Search over 11 crystals that contain chlorine for a minimum direct gap of 2.610 eV within 0.200 eV. Method: MS2 in VASP, one candidate per run. The geometries come from an earlier relaxation with PBE.

Each candidate's mean atomic mass is known beforehand and given below.

```
candidate   structure  mean atomic mass (u)
CsClO3         Pmn2_1                 43.27
MgH4BrClO2         Cm                 19.52
Li4Br3Cl        Pm-3m                 37.87
K2SnCl6        P4/mnc                 45.51
K2YAuCl6        Fm-3m                 57.68
BiSeCl           Pnma                107.80
Ag4Br3Cl        Pm-3m                 88.33
Rb4Br3Cl        Pm-3m                 77.13
Na4Br3Cl        Pm-3m                 45.89
K4Br3Cl         Pm-3m                 53.94
LiAg3Cl4         C2/m                 59.04
```

Guide: for crystals that contain chlorine, earlier results show a smaller minimum direct gap mostly where the mean atomic mass is higher. For MgH4BrClO2, tried first, the minimum direct gap comes out at 5.095 eV. To come down, the search turns to a higher mean atomic mass: LiAg3Cl4 (mean atomic mass 59.04 u) yields 1.753 eV. The last two results, joined by a straight line, point to a mean atomic mass near 48.91 u. Na4Br3Cl, at 45.89 u, comes nearest and gives 4.967 eV. A straight line through the last two results puts the target at a mean atomic mass of about 55.53 u. Nearest among those left is K4Br3Cl (53.94 u), which gives 5.129 eV. The result for K4Br3Cl moved away from the target, against the rule of thumb, so mean atomic mass is not all that counts. The search continues. To come down, the search turns to a higher mean atomic mass: K2YAuCl6 (mean atomic mass 57.68 u) yields 2.745 eV. The result meets 2.610 eV within the tolerance, and this crystal is the one looked for.